### Selecting from crystals of two elements by their density

We look for a density of 6.0 g/cm³, to within 0.3 g/cm³, among 11 crystals of two elements, calculating the candidates one by one with SevenNet-l3i5 in SevenNet. The mean atomic mass of each candidate is already known and is listed below.

| candidate | structure | mean atomic mass (u) |
|---|---|---|
| Pd4S | P-42_1c | 91.5 |
| TiAg | CsCl type | 77.9 |
| CdF2 | rutile | 50.1 |
| TiIr7 | Fm-3m | 174.2 |
| GdY5 | Amm2 | 100.3 |
| CoPd3 | Cu3Au type | 94.5 |
| Pd3Sn7 | Im-3m | 115.0 |
| RhBi | NiAs type | 155.9 |
| CdO | wurtzite | 64.2 |
| Ni3Pd2 | C2/m | 77.8 |
| Co5Ru | Amm2 | 66.0 |

Previous results for crystals of two elements point to a simple trend, in which those with a higher mean atomic mass mostly also have a higher density. The choice of candidates follows this trend. The first candidate is TiIr7, and its density comes out as 20.1 g/cm³. To bring the result down, we choose CdO, whose mean atomic mass is lower at 64.2 u. The calculation gives 6.2 g/cm³. This crystal meets the target of 6.0 g/cm³ within the tolerance, which ends the search after two runs.